At what strain along [001] under uniaxial stress does SnP (rock salt) reach a Fermi velocity of 12.61 ×10⁵ m/s, to within 0.07 ×10⁵ m/s? I run PBE+D3(BJ) calculations in CP2K to answer that. I can run the calculations at 0, +1.5, +3 and +4.5 % and at no other settings.

The first run, at 0 %, gives 14.08 ×10⁵ m/s. The first run was made at an extreme of the available settings, and the value obtained was too high. Only the settings on one side therefore remain, and +1.5 % is taken next. It gives 13.85 ×10⁵ m/s. The last step goes the right way but not far enough, so I move on to +3 %. It gives 13.34 ×10⁵ m/s. The linear estimate from the last two runs puts the target at about +5.1 %. At +4.5 %, the closest setting I can use, the value is 12.63 ×10⁵ m/s. This meets the target 12.61 ×10⁵ m/s within the tolerance, so no further runs are needed.